### Search for the pressure that gives TaAlRu2 (Heusler) a target mean nearest-neighbour distance

Target: a mean nearest-neighbour distance of 2.648 Å for TaAlRu2 (Heusler), within 0.002 Å, reached by adjusting the pressure. Each run is a PBE calculation in SIESTA 5.4.2. Only the settings 0, 5, 10 and 15 GPa can be used for runs.

The search begins at 15 GPa, which gives 2.634 Å. So far the result is too low. It is known that pressure usually brings the atoms closer together. The next setting was therefore 5 GPa, which gave 2.664 Å. The last two runs, joined by a straight line, point to about 10.3 GPa. At 10 GPa, the nearest available, 2.649 Å is obtained. This is within the tolerance of the target, and the search ends.